Which of 11 crystals of space group R-3m has a Fermi velocity of 7.034 ×10⁵ m/s, within 0.400 ×10⁵ m/s? To answer this, we calculate the Fermi velocity of one candidate after another with revTPSS in VASP 6.6.1.

The table below gives the mean atomic mass of every candidate, which is known beforehand.

```
candidate  mean atomic mass (u)
NiCu                      61.12
ZrTaC2                    74.05
AlSb                      74.37
TlBi                     206.68
Si3Ge                     39.22
CdGeN2                    53.26
AgSn                     113.29
FeNi                      57.27
RhRu                     101.99
Fe2PBr                    55.64
GeSn                      95.67
```

Since earlier results for crystals of space group R-3m show that a higher mean atomic mass mostly accompanies a higher Fermi velocity, we let the mean atomic mass guide the choice. We begin with AgSn, for which the calculation gives 12.987 ×10⁵ m/s. The value lies above the target, which points to a crystal with a lower mean atomic mass. For CdGeN2, with 53.26 u, the result is 2.588 ×10⁵ m/s. Assuming a straight-line relation between the last two results, we arrive at a mean atomic mass of about 78.93 u. Taking AlSb, at 74.37 u the nearest remaining, we find 13.913 ×10⁵ m/s. From a linear estimate based on the last two results, the target should lie at a mean atomic mass of about 61.55 u. The nearest candidate left is NiCu (61.12 u), which gives 3.542 ×10⁵ m/s. This is too low, so a crystal with a higher mean atomic mass is taken next: ZrTaC2, with a mean atomic mass of 74.05 u. It gives 7.255 ×10⁵ m/s. The value is within the tolerance of the target, and this crystal is the one sought.